The search ran over 15 films with (100) faces, looking for an ionisation energy of 5.856 eV within 0.090 eV. Candidates were calculated one after another with PBEsol in the unnamed plane-wave code. Here is the mean nearest-neighbour distance for each candidate, as known from earlier calculations.

```
candidate          crystal structure                    film  mean nearest-neighbour distance (Å)
Mg5Zn10Te9S6(100)                  –  11 Å, S at the surface                               2.4707
ScTaO4(100)                     Cmmm                   6.7 Å                               1.8859
KLaHf2O6(100)                  I-42m                   8.5 Å                               2.1149
RuWO4(100)                   P-42_1m                   7.1 Å                               1.8808
GaInAg2Se4(100)                  I-4                   6.0 Å                               2.4193
Mg2ZnSe2S(100)                Cmc2_1                  12.3 Å                               2.4170
PbO2(100)                       Pbcn                   7.6 Å                               2.1134
Ga5Sb3As2(100)                  Imm2                   6.3 Å                               2.5263
Ga5Sb3AsP(100)                     –   8 Å, P at the surface                               2.4827
BeAg2SnS4(100)                   I-4                  11.3 Å                               2.2131
Zn4CdTeSe4(100)                 Imm2                   8.2 Å                               2.4385
Sc2O3(100)                      C2/m                  16.9 Å                               2.0309
NaScZn4N4(100)                  P2/m                  17.3 Å                               2.0525
Zn5Te2S3(100)                     C2                   8.9 Å                               2.3169
Ag2HgGeSe4(100)                I-42m                  11.8 Å                               2.4413
```

Among films with (100) faces, earlier results showed a larger mean nearest-neighbour distance mostly going with a lower ionisation energy, and that guided which candidate we picked. The first candidate was Zn5Te2S3(100), and its ionisation energy came out as 5.418 eV. With the result below the target, we chose BeAg2SnS4(100), which had a smaller mean nearest-neighbour distance at 2.2131 Å, and got 5.352 eV. The result for BeAg2SnS4(100) moved away from the target, against the rule of thumb, so mean nearest-neighbour distance was not all that mattered. We went on with the search. Since the result was below the target, we moved to a smaller mean nearest-neighbour distance and took KLaHf2O6(100) (2.1149 Å), which gave 5.904 eV. That result met the target, and we were done after three runs.